We want to find the biaxial strain in the (0001) plane at which WMoS4 (P-6m2) has a mean nearest-neighbour distance of 2.413 Å, to within 0.002 Å, using PBE+D3(BJ) calculations in GPAW 26.7.0. Calculations are available only at the following settings: -3, -1.5, 0, +1.5 and +3 %.

At 0 %, the first run gives 2.403 Å.

With the result too low, we can rely on a simple physical fact: stretching a crystal usually moves its atoms apart. The setting that this suggests next is +1.5 %, and it gives 2.414 Å.

This is within the tolerance, so the search ends here after two runs.

For reference, an interpolation between the runs gives about +1.36 % for exactly 2.413 Å.